Screening crystals that contain phosphorus for a chosen value of density

This entry records a search among 14 crystals that contain phosphorus for a density of 4.935 g/cm³, within 0.300 g/cm³. I run optB86b-vdW in VASP for one candidate at a time.

The candidates and their mean atomic masses, which are already known:

| candidate | structure | mean atomic mass (u) |
|---|---|---|
| Ga2In2As3P | R3m | 78 |
| Ru4GeP | P4mm | 85 |
| Ta2Nb2AsP3 | C2 | 89 |
| In4PN3 | P-43m | 67 |
| Al2PN | R3m | 25 |
| BP | wurtzite | 21 |
| GePbP2 | R3m | 85 |
| Al3In3SbAs3P2 | P31m | 69 |
| B2PN | P-6m2 | 17 |
| GaIn2Sb2P | I-4m2 | 96 |
| GaIn2Sb2P | P3m1 | 96 |
| AlBPN | P-6m2 | 21 |
| AlInAsP | P3m1 | 62 |
| CdGeP2 | P-4m2 | 62 |

Earlier results for crystals that contain phosphorus show that those with a higher mean atomic mass mostly have a higher density. I use this to guide the choice. Starting with AlBPN, I obtain a density of 2.220 g/cm³. Too low, so I move to a higher mean atomic mass and pick AlInAsP (62 u). The result is 4.202 g/cm³. Drawing a straight line through the two most recent results, the target corresponds to a mean atomic mass of roughly 77 u. Of the candidates left, Ga2In2As3P (78 u) is nearest, and its result is 5.116 g/cm³. That matches the target of 4.935 g/cm³, so the search ends here after three runs.